## Setting shear strain between [001] and [110] to obtain a target lattice thermal conductivity at 300 K for MgO (rock salt)

At which shear strain between [001] and [110] would the lattice thermal conductivity at 300 K of MgO (rock salt) come to 53.75 W/(m K), within 0.07 W/(m K)? This was determined by PBEsol calculations in the unnamed plane-wave code. Calculations could be carried out only at 0, +1.5, +3 and +4.5 %.

Starting at 0 %, the calculated value was 54.35 W/(m K). A value that was too high came from the first run, which had used the setting at the end of the range. The search therefore continued with +1.5 % on the only side left, and this run gave 54.34 W/(m K). The direction was right but the distance too short, so +3 % was tried next and gave 53.77 W/(m K). This value was accepted as within the tolerance, which ended the search.